SrAlGa (P-6m2): thickness of a film with (11-20) faces for a specified work function

Goal: a work function of 3.1 eV for SrAlGa (P-6m2), within 0.1 eV, set by thickness of a film with (11-20) faces. All runs are PBEsol calculations in VASP. Only the following settings are available for runs: 4.4, 6.6, 8.7 and 10.9 Å.

At 10.9 Å, the result is 3.7 eV. The first run already used a setting at the end of the range, and its value came out too high. That leaves only the settings on one side of it, so the next run uses 8.7 Å. It gives 3.6 eV. The trend is correct but the target is not reached. At 6.6 Å: 3.5 eV. The step moved toward the target but fell short, so 4.4 Å is next: 3.1 eV. That meets the target within the tolerance. The search stops here after four runs.